Biaxial strain in the (110) plane required for a target electronic permittivity in SnF2 (P4_12_12)

At which biaxial strain in the (110) plane does the electronic permittivity of SnF2 (P4_12_12) reach 3.162, within 0.008? Calculations with PBE in the unnamed plane-wave code answer this. Runs are available only at -1, 0, +1 and +2 %.

The search starts at 0 %, which gives 3.211.
Since the value is too high and its trend unknown, the next run goes to +1 % and gives 3.159.
This meets the target of 3.162 within the tolerance, and the search stops after two runs.